Matching the width of the top valence band of GaN (wurtzite) to a target through the pressure

At which pressure does the width of the top valence band of GaN (wurtzite) reach 2.89 eV, within 0.02 eV? Calculations with PBEsol in the unnamed plane-wave code answer this. The possible settings are -2, -1, 0, 0.9, 2.1, 4.5, 9, 15, 22.5 and 30 GPa, and no others.

A first calculation at 15 GPa yields 3.06 eV. Since the value is too high and one run leaves the direction open, we test 30 GPa and get 3.26 eV. From a straight line through the last two runs, the estimate is 2.25 GPa. The run at 2.1 GPa, nearest to it, gives 2.86 eV. A linear estimate from the last two runs puts the target at about 4.19 GPa, so we run the closest setting, 4.5 GPa, and get 2.90 eV. That matches 2.89 eV within tolerance, so the search stops here, after four runs.